We are looking for a crystal with an elastic constant C44 of 19.18 GPa, within 3.00 GPa, among 15 crystals of space group R-3m that contain oxygen. The elastic constant C44 of each candidate is calculated with PBEsol in VASP, one by one. Earlier calculations already give the volume per atom of each candidate, as listed below.

```
candidate	volume per atom (Å³)
Mg2GaIn3O8	12.2
K2SrC2O6	14.8
Cs2Pb2O3	26.8
Ba2CuIO2	26.8
YAuO2	16.2
NaCu3O2	14.3
CaZn3O4	10.6
TlAgO2	16.1
LiIn3O2	19.3
Zn2Al3GaO8	9.7
Na3AgO2	19.6
ScGaCu2O4	11.8
V2O3	18.1
KCoO2	10.9
LiAu3O2	15.8
```

Among crystals of space group R-3m that contain oxygen, a larger volume per atom has mostly gone together with a lower elastic constant C44 in earlier results. That helps decide which candidate to try. We start with ScGaCu2O4, which comes out at 23.02 GPa. That is too high, so the next pick has a larger volume per atom: Mg2GaIn3O8, at 12.2 Å³. It gives 58.09 GPa. Mg2GaIn3O8 breaks the rule of thumb. Its result lies further from the target, which shows that the volume per atom alone does not decide the outcome. Since the value is too high, I choose a crystal with a larger volume per atom, namely Na3AgO2 at 19.6 Å³. Its result is 1.42 GPa. A straight line through the last two results puts the target at a volume per atom of about 17.3 Å³. Of the crystals left, V2O3 comes closest, at 18.1 Å³, and it gives 20.67 GPa. This crystal fits the target of 19.18 GPa, and the search ends here.